At what strain along [010] under uniaxial stress does the density of TaNbMo3 (Cm) reach 11.45 g/cm³ within 0.01 g/cm³? Runs with PBEsol in VASP settle this. Calculations are available only at -2, -1, 0, +1 and +2 %, so the answer must be chosen from these settings.

Starting at 0 % gives 11.56 g/cm³. The value so far is too high. Since stretching a crystal usually lowers its density, the next run uses +1 %, which gives 11.51 g/cm³.

From a linear estimate based on the last two runs, the target should lie near +2.2 %. The run at +2 %, the nearest available setting, gives 11.46 g/cm³. The target of 11.45 g/cm³ is thereby reached within the tolerance, after three runs in total.